Search among crystals that contain nitrogen for a set density

Task: find which of 14 crystals that contain nitrogen has a density of 8.993 g/cm³, within 0.300 g/cm³. The density is calculated for one candidate at a time, with MACE-MPA-0 in MACE 0.3.16.

Known mean atomic mass for all candidates:

```
candidate     structure  mean atomic mass (u)
Hf5NbC3N3          P3m1                  88.6
Cr4FeRu3N2       I4/mmm                  59.5
Zr6C5N            P-31m                  51.8
Al3NO3             R-3m                  20.4
VWN2               Imm2                  65.7
ScNi4N5          P4/mmm                  35.0
TiNbVN3            Imm2                  39.0
Hf2CN4            P-3m1                  60.7
Zr2Hf2TaNbN6       Amm2                  74.8
Al3BP3N            Amm2                  24.8
Zr4HfWN6             Pm                  67.6
PbPN3              Amm2                  56.0
YSc3InN5           Imm2                  40.9
ScGa3N4           P-6m2                  38.8
```

Earlier results for crystals that contain nitrogen show that a higher mean atomic mass mostly goes with a higher density. This guides the choice. Zr2Hf2TaNbN6 is calculated first and gives 10.627 g/cm³. The result is above target. We move to a lower mean atomic mass and pick VWN2 (65.7 u). Result: 11.613 g/cm³. For VWN2 the result moved away from the target. The mean atomic mass is a rough guide only. We continue. We need a lower value and therefore a lower mean atomic mass. The next candidate, Zr6C5N (51.8 u), yields 6.678 g/cm³. The last two results, on a straight line, point to a mean atomic mass of about 58.3 u. Cr4FeRu3N2 (59.5 u) is nearest and gives 9.032 g/cm³. The target was 8.993 g/cm³. This crystal meets it, so the search stops.